### Screening crystals that contain zirconium for a set value of longitudinal speed of sound

Which of 13 crystals that contain zirconium has a longitudinal speed of sound of 7.50 km/s, within 0.10 km/s? The longitudinal speed of sound is calculated with PBEsol in SIESTA 5.4.2, one candidate at a time. The mean atomic mass of each candidate is already known and is listed below.

| candidate | structure | mean atomic mass (u) |
|---|---|---|
| ZrTaC2 | P4/mmm | 74 |
| Zr3TiN4 | Pm-3m | 47 |
| ZrHfN2 | P4/mmm | 74 |
| ZrS | NiAs type | 62 |
| Zr2CoCu | Pm | 76 |
| ZrNbC2 | P4/mmm | 52 |
| ZrAlAu | half-Heusler | 105 |
| ZrTaCN | P4/mmm | 75 |
| Zr2NbO6 | P-3m1 | 41 |
| Zr3WN4 | Pm-3m | 64 |
| Zr2CN | P4/mmm | 52 |
| ZrRu | CsCl type | 96 |
| ZrMoN2 | P4/mmm | 54 |

Previous results for crystals that contain zirconium relate the two properties. Those with a higher mean atomic mass mostly have a lower longitudinal speed of sound, and this directs the choice.

Zr3TiN4 is calculated first and gives a longitudinal speed of sound of 8.46 km/s.

This is too high, so a crystal with a higher mean atomic mass is next: ZrS, with 62 u. It gives 6.81 km/s.

A straight line through the last two results puts the target at a mean atomic mass of about 56 u. Of the remaining candidates, ZrMoN2 is nearest, with 54 u. It gives 7.57 km/s.

The result matches the target of 7.50 km/s within the tolerance. This crystal is the one looked for.